At what pressure does the lattice parameter c of ZnCdSeS (P3m1) reach 6.633 Å, within 0.007 Å? Calculations with MACE-MPA-0+D3(BJ) in MACE are used to answer this. Calculations are available only at 0, 2, 4 and 6 GPa.

We start at 0 GPa, which gives 6.767 Å. So far the value is too high. The next setting, 4 GPa, is chosen on the side indicated by the fact that pressure usually shortens the lattice parameters, and it gives 6.667 Å. From a linear estimate through the last two points, the target lies at about 5.4 GPa. The run at the nearest available setting, 6 GPa, gives 6.630 Å. This run is within the tolerance, and the search concludes after three runs.